I sought the biaxial strain in the (0001) plane at which the volume per atom of Ta2Nb2CN3 (P-6m2) comes to 11.254 Å³ with a tolerance of 0.010 Å³, running PBE calculations in VASP at several settings. Calculations are available only at the following settings: -0.8, 0, +0.8 and +1.6 %.

The run at 0 %, with which I began, gives 11.097 Å³. The value so far is too low. Since stretching a crystal usually gives it more volume, I move to +1.6 %, which gives 11.256 Å³. This lies within the tolerance of the target, so I end the search here, after two runs. If I interpolate between the runs, the value 11.254 Å³ itself corresponds to about +1.580 %.